The aim is to locate the biaxial strain in the (0001) plane for which the in-plane stress of GaBO3 (R-3c) comes to 11.00 GPa within 1.00 GPa, using PET-MAD-S 1.6 in UPET 0.3.1. Runs are only possible at -2.4, -1.2, +1.2 and +2.4 %, so the answer has to come from one of those settings.

The search begins at +1.2 %, which gives 5.92 GPa.

The value so far is too low, and since more stretching needs more tensile stress, the next setting to try is +2.4 %, which gives 11.35 GPa.

The result is within the tolerance, which ends the search after two runs.